The task is to find the pressure at which AlB3PN3 (Imm2) has a lattice parameter b of 5.9535 Å, to within 0.0300 Å. I use rev-vdW-DF2 in VASP for the runs. The workflow only runs at a fixed set of settings, so I can choose among 0, 1.5, 3, 4.5 and 6 GPa and no other values.

The first run, at 0 GPa, gives 6.4249 Å. The value so far is too high. Since pressure usually shortens the lattice parameters, I moved to 3 GPa, which gave 6.0850 Å.

From the last two runs, a linear estimate gives roughly 4.2 GPa. I use 4.5 GPa, as close as the settings allow, and get 5.9673 Å. With that, the target is met and no further runs are needed.